# Finding the strain along [0001] under uniaxial stress at which TiSiC2 (R3m) has a given minimum direct gap

We want the minimum direct gap of TiSiC2 (R3m) to be 1.320 eV, within 0.006 eV. The question is which strain along [0001] under uniaxial stress gives this. Calculations with PBE in Quantum ESPRESSO answer it. The allowed settings are -2, -1, 0, +1 and +2 %. We cannot run a calculation at any other setting.

The first run is at 0 %. It gives 1.383 eV. This is too high. One run does not show which way to go. So a second run is made at -2 %. It gives 1.440 eV.

By a linear estimate, the target is reached at about +2.2 %. We take +2 %, the nearest setting. The run gives 1.324 eV. This meets the target of 1.320 eV within the tolerance. The search took three runs.